We calculate the lattice parameter a of TaVO5 (Cmmm) with PBEsol in the unnamed plane-wave code at several values of the pressure until it equals 7.2377 Å within 0.0020 Å. The available settings are 0, 1.5, 3, 4.5 and 6 GPa, and no others.

Start at 0 GPa, which gives 7.2728 Å. So far the value is too high, and pressure usually shortens the lattice parameters. This points to 1.5 GPa, giving 7.2612 Å. The last two runs, joined by a straight line, point to about 4.5 GPa. At 4.5 GPa, the closest available, the result is 7.2432 Å. A straight line through the last two runs reaches the target near 5.4 GPa. The nearest available setting, 6 GPa, gives 7.2366 Å. This lies within the tolerance. Done after four runs.